Biaxial strain in the (001) plane required for a given in-plane stress of Li2PbAsN (P4/mmm)

Calculations with PBE in VASP 6.6.1 are used to find the biaxial strain in the (001) plane that gives Li2PbAsN (P4/mmm) an in-plane stress of -1.17 GPa, with a tolerance of 0.20 GPa. Runs are available at -1, -0.5, +0.5 and +1 % and at no intermediate or further settings.

The run at -1 % is the first and gives -1.48 GPa.

So far the result is too low. From physics, more stretching needs more tensile stress. Accordingly, -0.5 % was run next, and it gave -0.72 GPa.

Since -1 % and -0.5 % are neighbours and their results bracket -1.17 GPa without either falling within the tolerance, no setting satisfies the search. The nearest result, -1.48 GPa, belongs to -1 %. By linear interpolation the target would be reached at about -0.80 %.